**A target Young's modulus among crystals of two elements**

The search covers 13 crystals of two elements. For each candidate, VASP 6.6.1 calculates the Young's modulus with LAK. The target is 143.08 GPa, with a tolerance of 10.00 GPa. The table below gives the known mean nearest-neighbour distance of each candidate. The values are taken from earlier calculations.

```
candidate	mean nearest-neighbour distance (Å)
TiN (rock salt)	2.137
WO3 (ReO3 type)	1.908
GaAs (zinc blende)	2.493
NaCl (rock salt)	2.801
Mg3Pd (Cu3Au type)	2.975
SnC (zinc blende)	2.208
InAs (zinc blende)	2.691
Mg3As2 (P-3m1)	2.673
HfC (zinc blende)	2.189
FeSi (P2_13)	2.273
LiMg (CsCl type)	2.963
AlP (wurtzite)	2.378
MgO (rock salt)	2.102
```

Among crystals of two elements, a larger mean nearest-neighbour distance mostly goes with a lower Young's modulus. The search uses this to choose the next candidate.

The search starts with Mg3Pd. The result is 73.52 GPa. The result lies below the target. The search moves to a smaller mean nearest-neighbour distance. The next candidate is InAs, with 2.691 Å. It yields 68.00 GPa. The result for InAs does not follow the rule of thumb. It lies further from the target. Other factors besides the mean nearest-neighbour distance matter. Since the value is too low, the next crystal needs a smaller mean nearest-neighbour distance. GaAs has a mean nearest-neighbour distance of 2.493 Å. Its calculated value is 114.49 GPa. A linear estimate from the last two results points to a mean nearest-neighbour distance of about 2.371 Å. The closest remaining candidate is AlP, with 2.378 Å. Its result is 137.31 GPa. Its result matches the target of 143.08 GPa within the tolerance. This crystal is the one sought.